Finding a chosen minimum direct gap among crystals of space group C2/m

Here the question is which of 14 crystals of space group C2/m gives a minimum direct gap of 4.2 eV. A deviation of 0.2 eV is allowed. The minimum direct gap is calculated candidate by candidate, using HSE06@PBE in GPAW. The geometries were not relaxed in this step. They had been relaxed with PBE before. The mean atomic mass is already available for all candidates. The table gives it.

```
candidate	mean atomic mass (u)
Sb4PClO4	61.7
TlAu3S2	143.2
Sr4NbBiO8	55.7
Ge2SnTe3	107.8
Zn2P2O7	27.7
Mg3Zn2Be3S8	30.4
Mg3Zn2O5	28.4
Li2AgF3	29.8
LiPbIO	89.3
TaNbO5	50.6
Ba2SnPbO6	69.7
Mg4SiSnO8	26.6
Sn3Pb4Te7	148.4
Pb8Te7Se	164.4
```

Among crystals of space group C2/m, a higher mean atomic mass mostly goes with a smaller minimum direct gap. Earlier results show this. We use it to pick the next candidate.

Sb4PClO4 is calculated first. The result is 0.7 eV. The value is too low. The next crystal, Mg4SiSnO8, has a lower mean atomic mass: 26.6 u. It gives 4.7 eV. Draw a straight line through the last two results. It reaches the target near a mean atomic mass of 31.0 u. The closest remaining candidate is Mg3Zn2Be3S8, with 30.4 u. Its result is 2.9 eV. This lies below the target. A lower mean atomic mass should help. Mg3Zn2O5 is taken next, with a mean atomic mass of 28.4 u. The result is 4.6 eV. Too high. The next candidate needs a higher mean atomic mass. That is Li2AgF3, at 29.8 u. Its result is 4.1 eV. This is the crystal we were looking for.